Selection of crystals of space group R3m that contain phosphorus by elastic constant C11

The aim is to identify, among 12 crystals of space group R3m that contain phosphorus, a crystal whose elastic constant C11 is 148.0 GPa within 3.0 GPa. Calculations with PET-MAD-S 1.6 in UPET are performed on one candidate at a time. For each candidate the formation energy is known from prior calculations, as set out below.

```
candidate   formation energy (eV/atom)
Al5SbAsP3                       -0.569
GaAlP2                          -0.630
Al8Sb3AsP4                      -0.459
Ga5As2P3                        -0.483
K3Li3AsP                        -0.582
Ga5SbAsP3                       -0.404
Al2In3Sb4P                      -0.223
Al5As2P2N                       -0.614
Al4AsP3                         -0.701
Al7As6P                         -0.629
In4P3N                          -0.186
AlIn4P5                         -0.429
```

For crystals of space group R3m that contain phosphorus, the elastic constant C11 has been found in most cases to decrease as the formation energy increases, which informs the selection of the next candidate.

The search begins with Ga5As2P3, for which the calculation gives 140.9 GPa.

This result is too low, so a crystal with a lower formation energy is taken next: Al5SbAsP3, whose formation energy is -0.569 eV/atom. It gives 126.7 GPa.

The result for Al5SbAsP3 moved away from the target, contrary to the rule of thumb, which shows that the formation energy does not determine the outcome alone. The search continues nonetheless. As the result is too low, Al4AsP3 is chosen next, its formation energy of -0.701 eV/atom being lower. It produces 146.3 GPa.

This crystal thus satisfies the condition of the search, which ends here.